Goal for Cs6CuAgO2 (P-6m2): find the biaxial strain in the (0001) plane at which its mean nearest-neighbour distance reaches 3.054 Å, within 0.001 Å. We calculate this with r2SCAN in VASP. The available settings are limited to -1.5, -1, -0.5 and 0 %, and the answer must be sought among these.

Run 1 at 0 % gives 3.064 Å. With the value too high and knowing that stretching a crystal usually moves its atoms apart, we step over to -0.5 %. That run gives 3.060 Å. Good direction, too small a step. Going further to -1.5 % gives 3.049 Å. Drawing a straight line through the last two points puts the target near -1.05 %. So next is -1 %: 3.055 Å. Close enough to 3.054 Å, so we're done.